The goal is a maximum zone-centre phonon frequency without LO shift of 643 cm⁻¹ for GaN (wurtzite), with a tolerance of 2 cm⁻¹. We vary the biaxial strain in the (0001) plane and calculate each case with PBE in the unnamed plane-wave code. Runs can only be made at -2, -1, 0, +1 and +2 %.

A first calculation at 0 % gives 656 cm⁻¹. Too high. Since one run gives no direction, the next run is at -2 %, and it yields 674 cm⁻¹. The last two runs define a straight line. It meets the target at about +1.4 %, so we take the nearest setting, +1 %. The result is 649 cm⁻¹. A linear estimate from the last two runs puts the target at about +1.7 %. The closest setting we can use is +2 %, and it gives 642 cm⁻¹. This is within the tolerance of the target, so the search ends after four runs.